### The maximum zone-centre phonon frequency without LO shift of CrSi2 (P6_222) as a function of the strain along [0001] under uniaxial stress

Using SevenNet 0.13.0 with SevenNet-l3i5, we search for the strain along [0001] under uniaxial stress at which the maximum zone-centre phonon frequency without LO shift of CrSi2 (P6_222) comes to 402 cm⁻¹ within 1 cm⁻¹. Runs are only possible at the following settings: -1, -0.5, 0, +0.5 and +1 %.

Our first run is at +1 % and gives 386 cm⁻¹. With the first run already at an end of the range and its value too low, there was just one direction left to go. Moving that way to +0.5 % gave 388 cm⁻¹.

The step helped, though not enough. Continuing to −0.5 % gives 394 cm⁻¹. We are heading in the right direction but are not there yet. A run at −1 %, further along, gives 402 cm⁻¹. That does it. The run at −1 % gives 402 cm⁻¹, which meets the target after four runs.